Finding the biaxial strain in the (0001) plane at which Hf2Ti2AlN3 (P6_3/mmc) reaches a target in-plane stress

In this protocol the biaxial strain in the (0001) plane is varied until the in-plane stress of Hf2Ti2AlN3 (P6_3/mmc), calculated with PET-MAD-S 1.6 in UPET, matches -3.45 GPa within 0.70 GPa. The setup permits computations at -2, -1, +1 and +2 %, and no further settings are included in the series.

The search opens with a run at -2 %, which gives -6.99 GPa. As the current result is too low and more stretching needs more tensile stress, the search continues on the side this indicates, with +1 %. That run gives 3.17 GPa. The linear estimate from the last two runs places the target at roughly -1.0 %, so the next run is made at -1 %, the nearest setting available. It gives -3.38 GPa. The result therefore agrees with the target of -3.45 GPa within the tolerance, and no further runs are needed.